# Screening crystals that contain iron by net spin moment per atom

Which of 16 crystals that contain iron reaches a net spin moment per atom of 1.078 μB, within 0.060 μB? We answer this with SCAN in GPAW 26.7.0, calculating one candidate at a time. The crystal structures come from an earlier relaxation with PBE.

Each candidate already has a density of states near the Fermi level from earlier calculations. The table collects these values.

\begin{tabular}{lrr}
\hline
candidate & structure & DOS within 0.2 eV of the Fermi level (states/eV per atom) \\
\hline
FeNi & P4/mmm & 0.60 \\
FeCo & CsCl type & 0.34 \\
FeGe & P6\_3/mmc & 0.80 \\
FePt & P4/mmm & 0.60 \\
FeNi & CsCl type & 1.27 \\
FeGe & P2\_13 & 0.77 \\
FePd & CsCl type & 1.04 \\
Mn3FeSi4 & R3 & 0.34 \\
VFeCoGe & F-43m & 0.27 \\
FePt & CsCl type & 1.09 \\
Mn3GaFe3Bi & P-6m2 & 0.67 \\
FeGe & NiAs type & 0.34 \\
FePd & P4/mmm & 0.60 \\
VFeIrGe & F-43m & 0.32 \\
FeGe & P6/mmm & 0.56 \\
FeGe & zinc blende & 0.78 \\
\hline
\end{tabular}

For crystals that contain iron, earlier results link a higher density of states near the Fermi level to a larger net spin moment per atom in most cases, and the choice of the next candidate follows this trend.

The search begins with VFeCoGe, which gives 0.500 μB. Since the value is too low, we move to a higher density of states near the Fermi level and calculate FeGe (P6/mmm) (0.56 states/eV per atom), which yields 1.066 μB. The result falls within the tolerance of the target, so this crystal is the one sought, found after two runs.